The question for this part of the work was which of 15 crystals that contain niobium reaches an effective electron mass of 0.623 mₑ, within 0.050 mₑ. We answered it with PBE calculations in Quantum ESPRESSO 7.5, one candidate after another.

The table below lists the minimum direct gap of the candidates, taken from calculations carried out earlier.

```
candidate    structure  minimum direct gap (eV)
Ba2LaNbSe6        C2/m                     0.42
NaLiNb2O6         Cmmm                     2.10
Y2NbBiO7          Imma                     2.17
NbAlSi2O8        I-4m2                     3.45
Cs3NbO8          I-42m                     3.02
NaLiTaNbSe6         R3                     0.67
K2TaNbO6           R3m                     2.30
TaNbH2O6            R3                     2.98
NbTl3Se4         I-43m                     2.11
ScNbO4            Cmmm                     2.22
NaLiNb2S6           R3                     1.08
Li2TaNbO6         P4/m                     2.42
NbCuO3            R-3c                     0.37
NbAsO5              Cc                     1.96
K6TaNbSe16          C2                     0.74
```

Within crystals that contain niobium, earlier results show the minimum direct gap and the effective electron mass rising together for the most part, with a larger minimum direct gap mostly meaning a larger effective electron mass, and this informed the order of the search.

The search opened with Ba2LaNbSe6, which gave 0.409 mₑ. That was lower than wanted, so the search continued with NaLiNb2S6, which has a larger minimum direct gap at 1.08 eV. Its result was 0.606 mₑ. With this result the sought crystal had been found, and no further candidates were examined.